Share of Ge replaced by Hf needed for a given mean nearest-neighbour distance of Ge3N4 (Fd-3m)

This search looks for the share of Ge replaced by Hf at which Ge3N4 (Fd-3m) has a mean nearest-neighbour distance of 1.921 Å, within 0.009 Å. Each run uses r2SCAN in VASP. Runs are available only at 0, 33.3, 66.7, 83.3 and 100 %.

The first run, at 83.3 %, gives 2.081 Å. The value is above the target. The direction is not yet known. A second run at 66.7 % gives 2.037 Å. The last two runs, joined by a straight line, point to about 23 %. The next run is at 33.3 %, the nearest setting. It gives 2.029 Å. The direction was right, and the step was too small. At 0 %, further on, the result is 1.923 Å. The target of 1.921 Å is reached within the tolerance. The search ends here after four runs.